# Search for a target elastic constant C44 in a set of crystals of space group Pm-3m that contain carbon

Which of 14 crystals of space group Pm-3m that contain carbon has an elastic constant C44 of 145.45 GPa, within 5.00 GPa? The elastic constant C44 is calculated for one candidate at a time with PET-MAD-S 1.6 in UPET.

Values of the formation energy, known from earlier calculations, are listed for all candidates below.

```
candidate	formation energy (eV/atom)
Ta3WC4	-0.48
La3InC	-0.50
Hf4BC3	-0.94
Mg3GaC	0.09
Zr4C3N	-1.33
Sc3CdC	-0.63
Ta3VC4	-0.68
TaNb3C4	-0.70
In4CN3	0.42
La3YC	-0.02
Sc3InC	-0.84
La3ScC	0.02
Ta3NbC4	-0.72
Sc4CN3	-1.74
```

The selection is guided by a trend seen in earlier results for crystals of space group Pm-3m that contain carbon: those with a higher formation energy tend to have a lower elastic constant C44.

1. For the first candidate, Sc4CN3, the elastic constant C44 comes out as 154.14 GPa.
2. The result is too high, so a crystal with a higher formation energy is taken next: Zr4C3N, with a formation energy of -1.33 eV/atom. It gives 143.08 GPa.

After two runs, Zr4C3N is found to meet the target of 145.45 GPa, with 143.08 GPa.